In this exercise, the density of 10 crystals that contain iron is calculated candidate by candidate with PBEsol in GPAW, until one is found at 5.9 g/cm³ within 0.2 g/cm³.

The mean atomic mass of each candidate is already known and is listed below.

| candidate | structure | mean atomic mass (u) |
|---|---|---|
| FeSi | NiAs type | 42 |
| Mn2FePt | F-43m | 90 |
| InFe3C | Pm-3m | 59 |
| YNbFe4 | F-43m | 68 |
| FeCu2SnS4 | Fmm2 | 54 |
| Fe2AsCl | P-6m2 | 56 |
| LaAl2FeO6 | Fm-3m | 34 |
| FeCo | Imma | 57 |
| Fe2Co3Ag3 | P4mm | 77 |
| FeRu2Sn | Heusler | 94 |

Earlier results for crystals that contain iron show that those with a higher mean atomic mass mostly have a higher density as well. This guides the choice of the next candidate.

1. Starting with Fe2Co3Ag3, we obtain 9.7 g/cm³.
2. The result exceeds the target. We therefore turn to FeCu2SnS4, whose mean atomic mass is lower at 54 u, and obtain 4.7 g/cm³.
3. The last two results suggest, on a straight line, a mean atomic mass of about 60 u. We therefore calculate InFe3C, whose mean atomic mass of 59 u is the closest remaining, and obtain 8.7 g/cm³.
4. Joining the last two results by a straight line, we expect the target at a mean atomic mass of roughly 56 u. Among the candidates left, Fe2AsCl (56 u) is nearest, and its result is 6.0 g/cm³.

The result matches the target of 5.9 g/cm³ within the tolerance, so this is the crystal we were looking for.